Which of 11 crystals that contain phosphorus has a bulk modulus of 86.2 GPa, to within 1.0 GPa? I answer it with PBEsol in the unnamed plane-wave code, one candidate after another.

We already have the mean nearest-neighbour distance for every candidate from earlier calculations. They are:

```
candidate    structure  mean nearest-neighbour distance (Å)
AlGa5As5P         P3m1                               2.4243
GaIn3As3P         Amm2                               2.5047
MgGeAsP     I2_12_12_1                               2.4140
Al2In3P5           R3m                               2.4431
Si3P2N2         P2_1/m                               1.8881
Al2Ga4SbP5          Pm                               2.3764
OsP2              Pnnm                               2.2749
Al5InP6           P3m1                               2.3827
Ga7AsP6             Cm                               2.3592
GaIn3P4             Cm                               2.4499
Al3AsPN           P3m1                               2.1582
```

I let earlier results for crystals that contain phosphorus guide the choice. In those, the bulk modulus is mostly lower where the mean nearest-neighbour distance is larger.

1. OsP2 goes first, at 227.8 GPa.
2. Too high, so I move to a larger mean nearest-neighbour distance. GaIn3As3P has 2.5047 Å and comes out at 60.5 GPa.
3. The linear estimate from the last two results points to a mean nearest-neighbour distance of about 2.4694 Å. GaIn3P4 is nearest among those left, with 2.4499 Å, and comes out at 70.2 GPa.
4. Too low, so I move to a smaller mean nearest-neighbour distance. Ga7AsP6 has 2.3592 Å and comes out at 82.6 GPa.

After four runs, the search ends without a match. The results so far and the rule behind the search point to a crystal with a mean nearest-neighbour distance between 2.2749 Å and 2.3592 Å, but none of the untried candidates lies in that range. The closest value comes from Ga7AsP6, at 82.6 GPa.